Here we look for a crystal with an effective hole mass of 1.73 mₑ, within 0.05 mₑ, among 10 crystals that contain hafnium. One candidate at a time is calculated with r2SCAN using VASP 6.6.1.

The table below collects the band gap for all candidates, known from earlier calculations.

| candidate | structure | band gap (eV) |
|---|---|---|
| HfSiGe2Sn4O16 | Fmmm | 2.1 |
| HfGeO4 | Pmmn | 1.8 |
| HfZn4SnO8 | P2/m | 2.3 |
| Mg2ZrHfTi2O10 | Cm | 3.5 |
| Y2HfO5 | Cmcm | 4.7 |
| YHfNO2 | Pmma | 1.3 |
| Hf3SiO8 | Immm | 3.3 |
| HfGe3O8 | P2/m | 2.3 |
| HfSn3Se4S4 | R-3m | 0.4 |
| Hf3Ti3N4O6 | Cm | 2.3 |

Among crystals that contain hafnium, those with a larger band gap have mostly shown a larger effective hole mass in earlier results. That rule guides the choice here.

First on the list is HfSn3Se4S4, which gives an effective hole mass of 0.44 mₑ. This is too low, so a crystal with a larger band gap is taken next: HfZn4SnO8, with 2.3 eV. It gives 1.12 mₑ. Using a straight line through the two latest results, the estimate is a band gap of about 4.0 eV. Of the candidates left, Mg2ZrHfTi2O10 (3.5 eV) is closest, and its result is 3.07 mₑ. The value lies above the target. A crystal with a smaller band gap is therefore next: Hf3SiO8, whose band gap is 3.3 eV. It gives 1.71 mₑ. Here we have found the crystal we wanted, after four runs.